### Screening crystals that contain lutetium for a prescribed band gap

Among 12 crystals that contain lutetium, one is to be found whose band gap equals 1.681 eV within a tolerance of 0.200 eV. The candidates are calculated one after another, with PBE in Quantum ESPRESSO 7.5.

Earlier calculations give the volume per atom of the candidates, which is tabulated below.

<table>
<tr><th>candidate</th><th>structure</th><th>volume per atom (Å³)</th></tr>
<tr><td>LuYAl2O6</td><td>R32</td><td>10.15</td></tr>
<tr><td>LaLuO3</td><td>I4/mcm</td><td>14.47</td></tr>
<tr><td>LuY3N4</td><td>Pm-3m</td><td>14.40</td></tr>
<tr><td>LuYAl2O6</td><td>P-3m1</td><td>11.63</td></tr>
<tr><td>LaLuO3</td><td>R-3c</td><td>14.65</td></tr>
<tr><td>LuTaO4</td><td>I-4m2</td><td>14.20</td></tr>
<tr><td>LuV2BiO8</td><td>I-4</td><td>12.21</td></tr>
<tr><td>LuAlO3</td><td>I4/mcm</td><td>9.90</td></tr>
<tr><td>LaLuY2N3F3</td><td>Pm</td><td>15.69</td></tr>
<tr><td>LuScO3</td><td>I4/mcm</td><td>13.07</td></tr>
<tr><td>LuS</td><td>zinc blende</td><td>26.20</td></tr>
<tr><td>LuAl3</td><td>Cu3Au type</td><td>18.43</td></tr>
</table>

Earlier results for crystals that contain lutetium show that those with a larger volume per atom mostly have a smaller band gap. This is used to guide the choice of the next candidate.

For LuAl3, taken first, the band gap comes out as 0.000 eV.

This is too low, so a crystal with a smaller volume per atom is taken next: LuY3N4, whose volume per atom is 14.40 Å³. It gives 0.220 eV.

The value lies below the target. A candidate with a smaller volume per atom is therefore needed, and LuYAl2O6 (R32), with 10.15 Å³, is calculated, giving 5.309 eV.

Drawing a straight line through the two most recent results places the target near a volume per atom of 13.18 Å³. The candidate closest to this is LuScO3 (13.07 Å³), which yields 1.504 eV.

The search is concluded here, as this crystal gives the required value.